**Screening crystals of space group P-43m that contain tellurium by Young's modulus**

We search 8 crystals of space group P-43m that contain tellurium for one with a Young's modulus of 60.83 GPa, within 0.70 GPa. One candidate at a time is calculated with LDA in GPAW 26.7.0. Earlier calculations give the formation energy of each candidate, as listed below.

```
candidate  formation energy (eV/atom)
Hg4TeS3                         -0.23
Na2Ca3Te4                       -1.17
Cu3SbTe4                         0.05
Mg4TeSe3                        -1.12
Na2Zn3Te4                       -0.40
Hg4Te3S                         -0.17
Na2Cd3Te4                       -0.49
Na2Mg3Te4                       -0.79
```

To decide which candidate to try, we use what is known about crystals of space group P-43m that contain tellurium. Earlier results show that those with a higher formation energy mostly have a higher Young's modulus.

We start with Na2Cd3Te4, which gives 24.42 GPa. To raise the result, we choose a higher formation energy. The candidate Hg4Te3S (-0.17 eV/atom) gives 36.98 GPa. This is too low, so the next candidate should have a higher formation energy. We take Cu3SbTe4, whose formation energy is 0.05 eV/atom. It gives 60.53 GPa. This matches the target of 60.83 GPa within the tolerance, so this crystal is the one we are looking for.